# Tuning the volume per atom of TaV4WC6 (P-6) by biaxial strain in the (0001) plane

Calculations with PET-OMat-S, run in UPET, were set up to find the biaxial strain in the (0001) plane at which the volume per atom of TaV4WC6 (P-6) reached 9.95 Å³, give or take 0.02 Å³. Only a fixed set of settings was available for the simulations: -1.6, -0.8, 0, +0.8 and +1.6 %.

A first calculation at -1.6 % yielded 9.61 Å³. The value so far was too low. Since stretching a crystal usually gives it more volume, the next run used -0.8 %, which gave 9.72 Å³. According to a linear estimate from the last two points, the target lay at about +0.87 %. The run at +0.8 %, the nearest setting, gave 9.96 Å³. This result fell within the tolerance, so no further runs were needed. In all, the search took three runs.